## Looking through films with (001) faces for a set value of ionisation energy

The question: which of 14 films with (001) faces has an ionisation energy of 5.242 eV, within 0.100 eV? We calculate the ionisation energy with PBE in VASP, one candidate at a time.

The table lists the mean nearest-neighbour distance of each candidate, as known from earlier calculations.

| candidate | crystal structure | film | mean nearest-neighbour distance (Å) |
|---|---|---|---|
| Na4SnS4(001) | P-42_1c | 10.5 Å | 2.59 |
| TiO2(001) | Pnma | 9.1 Å | 1.86 |
| Al4SiO8(001) | C2/m | 7.4 Å | 1.79 |
| SnSe(001) | rock salt | 9.0 Å | 2.93 |
| Na3PSe4(001) | P-42_1c | 11.2 Å | 2.52 |
| CoSbS(001) | P2_13 | 8.8 Å | 2.30 |
| ScGaO3(001) | C2/m | 5.9 Å | 1.88 |
| Sc2AlN3(001) | C2/m | 5.9 Å | 1.97 |
| NaBiSe2(001) | Fd-3m | 9.1 Å | 2.90 |
| MgWO4(001) | P2/c | 7.5 Å | 1.86 |
| MgO(001) | rock salt | 4.3 Å | 2.12 |
| KNaTe(001) | Pnma | 4.7 Å | 3.14 |
| SiO2(001) | rutile | 4.0 Å | 1.67 |
| Al2O3(001) | C2/m | 16.5 Å | 1.78 |

Earlier results give a guide for films with (001) faces: when the mean nearest-neighbour distance is larger, the ionisation energy is mostly lower.

First up is ScGaO3(001), with an ionisation energy of 6.578 eV.

Since the result is above the target, we pick CoSbS(001), with a larger mean nearest-neighbour distance of 2.30 Å. Result: 4.726 eV.

The last two results, joined by a straight line, suggest a mean nearest-neighbour distance of about 2.18 Å. Nearest among the rest is MgO(001) with 2.12 Å, and it comes out at 5.276 eV.

This is the crystal we were looking for, found after three runs.